Setting the band gap of KCl (CsCl type) by thickness of a film with (110) faces

Which thickness of a film with (110) faces gives KCl (CsCl type) a band gap of 4.11 eV? A deviation of up to 0.01 eV is accepted. The band gap is calculated with PBE in CP2K 2026.2. Only 8.1, 10.8, 13.6 and 16.3 Å are open to calculation.

The first run, at 16.3 Å, gives 4.24 eV.

The result is too high, and the first run sat at the edge of the range. So only one direction is left. Running 13.6 Å gives 4.22 eV.

The direction was right, the step too small. Next is 10.8 Å, which gives 4.20 eV.

The step helped but fell short. Continuing to 8.1 Å gives 4.11 eV.

Close enough to the target of 4.11 eV. The search ends after four runs.